## Which of the crystals that contain nitrogen meets the band gap target

Using r2SCAN in VASP 6.6.1, candidates from 10 crystals that contain nitrogen are calculated in turn to find a band gap of 0.6 eV, within 0.1 eV. The crystal structures had been relaxed with PBEsol before these calculations. For guidance, the known mean atomic mass of all candidates:

| candidate | structure | mean atomic mass (u) |
|---|---|---|
| Al5GaN6 | P3m1 | 24.1 |
| Sr2ZrHfN4 | C2/m | 62.6 |
| Zr3HfW2N6 | P-3m1 | 75.3 |
| YGaN2 | P-4m2 | 46.7 |
| Hf2Nb2N3 | R3m | 83.5 |
| Al6GaInN8 | Pm | 28.7 |
| Hf3SiGe2N8 | C2/m | 58.6 |
| Sn2NO | R-3m | 66.9 |
| In2PN | R3m | 68.7 |
| Re3N | P-6m2 | 143.2 |

Earlier results for crystals that contain nitrogen show that those with a higher mean atomic mass mostly have a smaller band gap. This guides the choice.

The search begins with Al5GaN6, whose band gap is 4.0 eV. The value lies above the target. A higher mean atomic mass is called for, and Hf2Nb2N3, at 83.5 u, gives 0.0 eV. Following a straight line through the last two results, a mean atomic mass of about 74.6 u should fit. Zr3HfW2N6, with 75.3 u, is the nearest remaining and gives 0.0 eV. That is below the target, so the next candidate should have a lower mean atomic mass: Sr2ZrHfN4, whose mean atomic mass is 62.6 u. It gives 0.6 eV. Found after four runs: this crystal is within the tolerance of the target value.